## Matching the lattice parameter a of TiNiGe (Pnma) to a target value through the pressure

For TiNiGe (Pnma), the pressure giving a lattice parameter a of 6.099 Å (within 0.006 Å) is determined by a series of PBEsol runs in VASP. Calculations are available for 0, 3, 6 and 9 GPa only.

The search is started at 9 GPa, which gives 6.066 Å. So far the value is too low. 3 GPa is tried next, since pressure usually shortens the lattice parameters. It gives 6.137 Å.

A straight line through the last two runs reaches the target at about 6.2 GPa. The nearest available setting, 6 GPa, gives 6.101 Å. This is within the tolerance, and the search is ended.

All runs described above are listed below in the order in which they were made.

| pressure (GPa) | a (Å) |
|---|---|
| 9 | 6.066 |
| 3 | 6.137 |
| 6 | 6.101 |